# Matching a wanted density within crystals of space group P4/mmm

Which of 11 crystals of space group P4/mmm has a density of 4.09 g/cm³, within 0.20 g/cm³? We calculate the density one candidate at a time with PET-OMat-S in UPET.

The mean atomic mass is already known for every candidate and is listed in the table below.

```
candidate   mean atomic mass (u)
HfZn2Ga                     94.7
MnCoNi6                     58.3
CuAgCl2                     60.6
TiAl6W                      49.2
FeCoPd2                     81.9
Fe7CoN2                     47.8
Li5MoAs2N                   32.7
La3Al2RuO9                  47.7
MnFeCo2                     57.2
Mg2InTlH6                   37.4
Fe5Ni2Pt3                   98.2
```

Earlier results for crystals of space group P4/mmm show that those with a higher mean atomic mass mostly have a higher density, and this guided the choice of candidates.

The search starts with FeCoPd2, for which the density is 10.04 g/cm³. This is too high, so a crystal with a lower mean atomic mass comes next: Li5MoAs2N, whose mean atomic mass is 32.7 u. It gives 4.03 g/cm³. Its value matches the target of 4.09 g/cm³ within the tolerance, so this crystal is the one the search was looking for.